A density of states near the Fermi level of 1.60 states/eV per atom, within 0.04 states/eV per atom, is sought among 14 crystals that contain nickel. For this purpose, the candidates are calculated individually with FLEUR MaX-R8.1 at the PBE level. The crystal structures were relaxed beforehand with LDA. The candidates are listed below together with their mean atomic masses, which are known in advance.

| candidate | structure | mean atomic mass (u) |
|---|---|---|
| MnFeCo3Ni3 | Pmmm | 57.96 |
| NiGeAs | half-Heusler | 68.75 |
| CoNiRuSi6 | Imm2 | 43.02 |
| Co3NiSi4 | R3 | 43.48 |
| In2CoNi | P4/mmm | 86.82 |
| Al4Ni2CuAg | P4/mmm | 49.59 |
| Al4CoNi2Ag | P4/mmm | 49.01 |
| Ni4SiGe3 | Pm | 60.09 |
| NiCuRu2 | Cm | 81.09 |
| NiIr2Si6 | Immm | 67.96 |
| NiPt | CsCl type | 126.89 |
| NiSiAs | half-Heusler | 53.90 |
| Co2NiSi6 | Immm | 38.34 |
| MnNi3 | Cu3Au type | 57.75 |

In earlier results for crystals that contain nickel, the mean atomic mass and the density of states near the Fermi level mostly increase together. This relation, limited to crystals that contain nickel, served as a guide in the search.

A first calculation is performed for MnFeCo3Ni3 and yields a density of states near the Fermi level of 1.13 states/eV per atom. Since the value is too low, the search moves to a higher mean atomic mass. For NiCuRu2, with 81.09 u, 1.08 states/eV per atom is obtained. Contrary to the expected trend, the value for NiCuRu2 lies further from the target. This shows that the mean atomic mass is not the only relevant factor, and further candidates are calculated. A crystal with a higher mean atomic mass is required because the result lies below the target. NiPt, with a mean atomic mass of 126.89 u, is calculated next and gives 1.58 states/eV per atom. This is within the tolerance of the target, 1.60 states/eV per atom, and this crystal is therefore identified as the one sought. The search ended after three runs.